## Screening crystals of space group P3m1 that contain antimony by Young's modulus

Goal: among 10 crystals of space group P3m1 that contain antimony, find one with a Young's modulus of 84.49 GPa, within 5.00 GPa. Young's modulus is calculated one candidate at a time with PBEsol in VASP.

For each candidate, mean nearest-neighbour distance is already known from earlier calculations:

| candidate | mean nearest-neighbour distance (Å) |
|---|---|
| Al3Ga3Sb5As | 2.603 |
| AlGaBiSb | 2.690 |
| Al2InSb3 | 2.691 |
| InB2SbP2 | 2.153 |
| GaB2SbP2 | 2.112 |
| AlB2SbP2 | 2.120 |
| NaLi5Sb2 | 2.758 |
| Al2BSbP2 | 2.220 |
| GaIn5Sb6 | 2.778 |
| AlBSbP | 2.155 |

Guide for the selection: in earlier results for crystals of space group P3m1 that contain antimony, mean nearest-neighbour distances and Young's moduli mostly move in opposite directions.

Starting with NaLi5Sb2, the Young's modulus comes out as 49.88 GPa.

This lies below the target. A crystal with a smaller mean nearest-neighbour distance is tried next: Al3Ga3Sb5As, at 2.603 Å. The result is 76.31 GPa.

Result too low. Next candidate Al2BSbP2, mean nearest-neighbour distance 2.220 Å, smaller than before. Result 132.99 GPa.

Search closed without a match. From the results so far and the selection rule, the wanted crystal should have a mean nearest-neighbour distance between 2.220 Å and 2.603 Å, but none of the untried candidates falls in that range. Closest result: 76.31 GPa for Al3Ga3Sb5As.